### The thickness of a hydrogen-capped film with (10-10) faces at which SiC (wurtzite) reaches a target minimum direct gap

At which thickness of a hydrogen-capped film with (10-10) faces does the minimum direct gap of SiC (wurtzite) come to 3.4 eV? We accept results within 0.1 eV. The calculations use PBE in the unnamed code. The runs are limited to 5.4, 10.7, 16.1 and 21.4 Å.

We begin with a run at 16.1 Å. It gives 2.9 eV.

That is too low. To find out which way to go, we make a second run at 5.4 Å. The result is 3.5 eV. This is within the tolerance, and the search is finished.